## A target formation energy among crystals that contain zinc

The aim is to find, among 13 crystals that contain zinc, one with a formation energy of -0.278 eV/atom, within 0.030 eV/atom. Candidates are calculated one by one with PET-MAD-S 1.6 in UPET. The table lists the mean nearest-neighbour distance of each candidate, taken from earlier calculations.

| candidate | structure | mean nearest-neighbour distance (Å) |
|---|---|---|
| Mg2ZnCdSe4 | Cm | 2.5250 |
| Zn2SeS | P-4m2 | 2.3757 |
| Zn5CdTe5Se | P3m1 | 2.6192 |
| ZnCd2HgTe2Se2 | Pc | 2.6121 |
| ZnSn3Te3Se | R3m | 2.7903 |
| ZnCd2Te3 | Cc | 2.7112 |
| Zr4ZnGeC2 | P-6m2 | 2.4568 |
| ZnCd2Te3 | I-4m2 | 2.7492 |
| ZnCdSn3Se5 | Cm | 2.7142 |
| MgZn3Te4 | I-42m | 2.6654 |
| Zn6CdTe4Se3 | R3m | 2.5518 |
| Zn2CdSe3 | Cm | 2.4814 |
| ZnCu5BiAsP2 | Amm2 | 2.4138 |

In earlier results for crystals that contain zinc, mean nearest-neighbour distance and formation energy mostly rise together. A candidate with a larger mean nearest-neighbour distance is therefore expected to have a higher formation energy.

ZnCdSn3Se5 comes first. Its formation energy is -0.479 eV/atom. Since the value is too low, ZnSn3Te3Se is tried next for its larger mean nearest-neighbour distance of 2.7903 Å. It gives -0.269 eV/atom. A match. Search finished after two runs.